Candidates from 11 sheets that contain tellurium are calculated one by one with PBE+D3(BJ) in VASP 6.6.1 until one has an interlayer binding energy of 0.44 J/m² within 0.01 J/m². Previously calculated layer spacings of the candidates are given in the table below.

```
candidate                              form  layer spacing (Å)
InSbTe3    turned 180°, Te over a deeper Te              9.913
ScSbTe3    turned 180°, Te over a deeper Te             10.201
MoTeS             parallel, S over a hollow              6.495
VTe2          parallel, Te over a deeper Te              6.503
MoTe2               turned 180°, Te over Te              7.602
ZrTe2                  parallel, Te over Zr              6.887
NbTeSe                 parallel, Se over Te              7.074
BiSbTe3                parallel, Te over Sb             10.448
GaTe             parallel, Te over a hollow              8.285
BiSbTeSe2              parallel, Se over Se             10.729
InSbTe2Se           turned 180°, Te over In              9.684
```

Among sheets that contain tellurium, a larger layer spacing has mostly gone with a lower interlayer binding energy in earlier results. The choice is guided by this. The first candidate, MoTe2, gives 0.36 J/m². Since the result is too low, we turn to a smaller layer spacing and take MoTeS (6.495 Å). It gives 0.54 J/m². A straight line through the last two results puts the target at a layer spacing of about 7.110 Å. Of those left, NbTeSe (7.074 Å) comes nearest and gives 0.40 J/m². Linearly, the last two results point to a layer spacing of about 6.909 Å. Among the remaining candidates, ZrTe2 (6.887 Å) is closest. It gives 0.44 J/m². This is within tolerance: ZrTe2 gives 0.44 J/m², found in four runs.